The question is at which biaxial strain in the (001) plane the Fermi velocity of AgO (P4_2/mmc) comes to 3.68 ×10⁵ m/s to within 0.01 ×10⁵ m/s. It is answered by calculations with PBEsol in ABINIT 10.8.3. No setting other than -0.75, 0, +0.75 and +1.5 % can be used in the runs.

Starting at 0 %, the calculation yields 3.62 ×10⁵ m/s. Too low. To learn which direction raises it, the next run is at +1.5 %, which gives 3.73 ×10⁵ m/s. The last two runs, joined by a straight line, place the target at about +0.82 %. At +0.75 %, the nearest setting available, the result is 3.68 ×10⁵ m/s. The result agrees with the target of 3.68 ×10⁵ m/s to within the tolerance, so the search is complete after three runs.